The question here is which pressure brings the lattice parameter b of NiRu3 (Pmmm) to 3.713 Å within 0.002 Å. It is answered with PET-OMat-S calculations in UPET. At settings other than 0, 2.5, 5 and 7.5 GPa, no runs could be done.

At 0 GPa, the first calculation gives 3.746 Å. Up to this point the value was too high. It is known that pressure usually shortens the lattice parameters, so the search moved to 2.5 GPa and obtained 3.735 Å.

A straight line through the last two runs reaches the target at about 7.5 GPa. The nearest available setting is 7.5 GPa, which gives 3.714 Å. This is within the tolerance, so the search ended after three runs.